# Which thickness of a film with (001) faces gives Na3AsS4 (P-42_1c) the minimum direct gap I wanted

To find the thickness of a film with (001) faces that brings the minimum direct gap of Na3AsS4 (P-42_1c) to 3.328 eV (within 0.030 eV), I ran a series of HSE06@PBE calculations in GPAW. Before these calculations, the geometries had already been relaxed with PBE. For this I'm restricted to runs at 7.2, 10.8, 14.4 and 18 Å.

I started at 10.8 Å and got 2.918 eV. That is too low, and one run doesn't tell me which way to go, so I made a second run at 7.2 Å. It gives 3.335 eV. Since this is within the tolerance, I ended the search here.